**Which strain along [010] under uniaxial stress gives Pt2SiGe (Pmn2_1) the mean nearest-neighbour distance we want?**

The task is to find the strain along [010] under uniaxial stress at which Pt2SiGe (Pmn2_1) has a mean nearest-neighbour distance of 2.4735 Å, within 0.0007 Å. I use PBEsol in VASP for the calculations. I can only run the calculations at 0, +0.8, +1.6 and +2.4 %, so the answer must be picked from these settings.

My first run, at 0 %, gives 2.4591 Å. With the value too low, I look at what we know: stretching a crystal usually moves its atoms apart. This points me to +0.8 %, and that run gives 2.4640 Å. Drawing a straight line through the last two results, I expect the target near +2.35 %. I run the closest available setting, +2.4 %, and get 2.4734 Å. That is within the tolerance, which ends the search.